**A search among crystals of space group I-4m2 for a given elastic constant C44**

The search covers 10 crystals of space group I-4m2, with an elastic constant C44 of 40.2 GPa, within 2.0 GPa, as the aim. One candidate at a time is calculated with PET-OMat-S in UPET.

Earlier calculations supply the volume per atom of the candidates, which the table below collects.

\begin{tabular}{lr}
\hline
candidate & volume per atom (Å³) \\
\hline
Al3P2N & 16.77 \\
AlGa2As2P & 22.70 \\
MgCdNi4O8 & 10.90 \\
Al3BiSb2 & 31.28 \\
Ga2BP3 & 17.48 \\
Zn2Cd3TeS4 & 25.37 \\
Ga2InN3 & 13.10 \\
NbAl2Ir & 15.53 \\
CaCoNiSi2 & 15.14 \\
Ga2InSbP2 & 25.65 \\
\hline
\end{tabular}

For crystals of space group I-4m2, earlier results show that a larger volume per atom mostly goes with a lower elastic constant C44, and this guides the choice.

The search starts with CaCoNiSi2, which gives 78.4 GPa.

Since the result is too high, Zn2Cd3TeS4 is taken next, with its larger volume per atom of 25.37 Å³. It gives 23.9 GPa.

The last two results, joined by a straight line, point to a volume per atom of about 22.31 Å³. Of the remaining crystals, AlGa2As2P, with 22.70 Å³, is closest and gives 52.1 GPa.

The search ends here. Its guiding rule and the values found so far require a volume per atom between 22.70 Å³ and 25.37 Å³, a range that none of the untried candidates occupies. The closest value, 52.1 GPa, was found for AlGa2As2P.